For PtS2 (CdI2 type), the aim is to find the number of layers at which the ionisation energy comes to 6.3 eV, within 0.1 eV, using LDA calculations in PySCF. Relaxed structures were taken from a prior step with PBE+D3(BJ). Within this work, runs are possible at 1, 2, 3 and 5 layers and at no other settings.

A first run is made at 3 layers and gives 5.3 eV.
The value is too low. Which way to move is not yet known from one run, so 5 layers is tried next and gives 5.1 eV.
With the last step in the wrong direction, 2 layers on the other side comes next, giving 5.5 eV.
Since the last step did not go far enough, 1 layer comes next, giving 6.3 eV.
With this value inside the tolerance, the search is complete after four runs.